**Searching crystals that contain indium for a given effective electron mass**

This section looks for one among 9 crystals that contain indium with an effective electron mass of 0.54 mₑ, within 0.02 mₑ. Candidates are calculated one at a time with r2SCAN in GPAW 26.7.0.

Below, the band gap of each candidate is given. All values stem from earlier calculations.

| candidate | band gap (eV) |
|---|---|
| AlInAsP (Pm) | 1.48 |
| In4As3P (I-42m) | 0.33 |
| In2Pb2O5 (Ima2) | 1.69 |
| AlGa4InSb6 (Cm) | 0.33 |
| Sc3InO6 (Pm) | 3.32 |
| Rb2KInF6 (Fm-3m) | 6.24 |
| Al5InN6 (Cm) | 3.19 |
| InB3N4 (P-43m) | 3.89 |
| Sc3Zn2InO8 (R-3m) | 3.56 |

For crystals that contain indium, a larger band gap mostly goes with a larger effective electron mass. The search uses this as a guide.

Al5InN6 is the first candidate. Its effective electron mass is 0.30 mₑ.

The value is too low. So the search moves to a larger band gap. The next candidate is Rb2KInF6 (6.24 eV), which gives 0.55 mₑ.

So this crystal meets the target of 0.54 mₑ. The search stops.